# Search over pressure for a chosen volume per atom of TaNbO4 (Pmmm)

Search over pressure for TaNbO4 (Pmmm): the volume per atom should come to 11.47 Å³ within 0.02 Å³. Calculations: PBEsol, VASP. Runs are limited to 0, 3, 6 and 9 GPa.

First run at 0 GPa: 11.67 Å³.
So far the result is too high. Because pressure lowers the volume per atom, the search moves to 6 GPa. The result there is 11.42 Å³.
Runs at 0 GPa and 6 GPa enclose the target. The run at 3 GPa in between gives 11.54 Å³.
The target of 11.47 Å³ falls between the results of two adjacent settings, 3 GPa and 6 GPa. Both miss the tolerance, so the search stops without a match. The best available is 6 GPa at 11.42 Å³. A linear estimate places the target at about 4.7 GPa.

Runs, in the order made:

\begin{tabular}{lr}
\hline
pressure (GPa) & volume per atom (Å³) \\
\hline
0 & 11.67 \\
6 & 11.42 \\
3 & 11.54 \\
\hline
\end{tabular}